This search goes through 8 crystals that contain copper to find a minimum direct gap of 3.3 eV within 0.1 eV. The calculations use PBE+U in GPAW 26.7.0, one candidate at a time. For each candidate, the mean nearest-neighbour distance has been calculated before. These values are summarised in the table that follows.

| candidate | mean nearest-neighbour distance (Å) |
|---|---|
| LuInCu2O4 (P-3m1) | 1.953 |
| ScGaCu2O4 (P-3m1) | 1.923 |
| GaCuS2 (P6_3/mmc) | 2.247 |
| ScInCu2O4 (P-3m1) | 1.939 |
| GaCuO2 (P6_3/mmc) | 1.920 |
| AlGaCu2O4 (P2/m) | 1.909 |
| AlCuO2 (R-3m) | 1.903 |
| AlInCu2O4 (P2/m) | 1.921 |

Earlier results for crystals that contain copper show that those with a larger mean nearest-neighbour distance mostly have a smaller minimum direct gap. This guides the choice among the candidates. The first candidate is AlInCu2O4, with a minimum direct gap of 1.3 eV. This result is too low, so the next candidate should have a smaller mean nearest-neighbour distance. It is AlCuO2, with a mean nearest-neighbour distance of 1.903 Å, and gives 3.3 eV. This crystal is the one that was sought. Its value matches the target of 3.3 eV within the tolerance.